**Searching crystals of two elements for a target degree of spin polarisation near the Fermi level**

A degree of spin polarisation near the Fermi level of 78.58 % is wanted, within 3.00 %. The candidates are 9 crystals of two elements. Each is calculated in turn, with PBE in SIESTA. The mean nearest-neighbour distance of each candidate is known from earlier calculations. The values are listed below.

```
candidate  structure  mean nearest-neighbour distance (Å)
CoPt          P4/mmm                               2.6666
Co3Ir           Pmm2                               2.5312
FeCo            R-3m                               2.5138
CoPt         WC type                               2.6486
HfCo       CsCl type                               2.7389
MnPd3         I4/mmm                               2.7656
MnZn       CsCl type                               2.5942
AlFe       CsCl type                               2.4916
NiPt            R-3m                               2.6385
```

Earlier results are available for crystals of two elements. They show that those with a larger mean nearest-neighbour distance mostly have a lower degree of spin polarisation near the Fermi level, and the candidates are chosen accordingly. First, CoPt (WC type) is calculated. The result is 66.29 %. Too low a value is found. Next comes MnZn, whose mean nearest-neighbour distance is smaller, at 2.5942 Å. The result is 0.29 %. The rule of thumb fails for MnZn. Its result lies further from the target. The mean nearest-neighbour distance alone is not enough. The search proceeds. Being below the target, the result points to a crystal with a smaller mean nearest-neighbour distance. For AlFe, with 2.4916 Å, the calculation gives 78.48 %. This is the crystal that was looked for, and the search ends.